Using the unnamed code with r2SCAN+D4, candidates among 10 crystals of space group P-3m1 are calculated one by one until one has a minimum direct gap of 2.3 eV, within 0.1 eV. For each candidate the table gives the mean atomic mass, which is known beforehand.

| candidate | mean atomic mass (u) |
|---|---|
| Ca2MgO3 | 25.41 |
| Ca2CdO3 | 40.09 |
| CaMg2As2 | 47.71 |
| MgBe2As2 | 38.43 |
| CaMg2Bi2 | 101.33 |
| CaZn2Sb2 | 82.87 |
| Sb2O3 | 58.30 |
| Ca2ZnO3 | 32.26 |
| CaMg2Sb2 | 66.44 |
| CaCu2S2 | 46.26 |

Guide for the choice: in earlier results for crystals of space group P-3m1, a higher mean atomic mass mostly comes with a smaller minimum direct gap.

1. Run 1 is MgBe2As2. Result: 2.9 eV.
2. To bring the value down, CaMg2As2 is chosen (mean atomic mass 47.71 u, higher). Result: 2.4 eV.

Match found. The search ends with this crystal.